Target: minimum direct gap of Ga3In3AsP5 (P3m1) equal to 1.335 eV, within 0.004 eV. The shear strain between [1-100] and [0001] needed is found from PBE0@PBE calculations in GPAW. The crystal structures had been relaxed beforehand with PBE. No settings other than 0, +1.5, +3 and +4.5 % can be run.

At 0 %, 1.419 eV is obtained. Since the first run, at the outermost setting, came out too high, the search is confined to the settings on one side of it. The next run, at +3 %, gave 1.383 eV.

The last step went the right way but not far enough, so +4.5 % is tried next. It gives 1.336 eV. This meets the target of 1.335 eV within the tolerance. No further runs were made.

The runs are summarised in the following table, in order of execution.

| strain (%) | minimum direct gap (eV) |
|---|---|
| 0 | 1.419 |
| 3 | 1.383 |
| 4.5 | 1.336 |